The task: find, among 9 sheets that contain selenium, a crystal whose energy above the bulk is 0.46 J/m², within 0.01 J/m². Each candidate gets its own PBE+D3(BJ) calculation in the unnamed code. Previous calculations supply the layer spacing for all candidates, which the table shows.

```
candidate      form  layer spacing (Å)
BiSbTeSe2  3 layers               9.64
In3TeSeS   2 layers               8.53
NbW2Se3S3  2 layers               6.12
GeSnSe3S   4 layers               5.88
NbSeS      3 layers               6.17
Zr2HfSe6   2 layers               6.07
Hf2Te2SeS  4 layers               6.48
In2SeS     4 layers               8.16
Ga3Te2Se   2 layers               7.27
```

Among sheets that contain selenium, a larger layer spacing mostly goes with a lower energy above the bulk, according to earlier results. This guides our next pick. We begin the search with In3TeSeS and obtain 0.29 J/m². That is too low, so we turn to a crystal with a smaller layer spacing: Hf2Te2SeS, with 6.48 Å. It gives 0.46 J/m². That value matches the target, 0.46 J/m², and the search ends after two runs.